**Share of Si replaced by Sn required for a target density in Si5Ge4C (Imm2)**

Calculations with PBEsol, carried out in the unnamed plane-wave code, were used to determine the share of Si replaced by Sn at which the density of Si5Ge4C (Imm2) equals 5.278 g/cm³ within 0.090 g/cm³. Results exist for the settings 0, 40, 60, 80 and 100 % only. Intermediate settings were not computed.

The run at 40 %, the first of the series, gives 4.950 g/cm³.

This is below the target. Since one run does not show which direction to take, a second run is made at 60 %, giving 5.324 g/cm³. This value lies within the tolerance of the target, and the search stops after two runs.